# Matching a target volume per atom in ZrO2 (Pca2_1) by varying the strain along [100] under uniaxial stress

For ZrO2 (Pca2_1), a volume per atom of 10.95 Å³ is wanted, within 0.01 Å³. The strain along [100] under uniaxial stress that gives it is found from LDA calculations in VASP. Only the settings -2.4, -1.2, 0, +1.2 and +2.4 % are available for runs.

At 0 %, a first value of 11.01 Å³ is obtained.

The present value is too high. The side to search is set by a known relation: stretching a crystal usually gives it more volume. Accordingly -1.2 % is used. It yields 10.95 Å³. The tolerance is met, so no further runs are needed.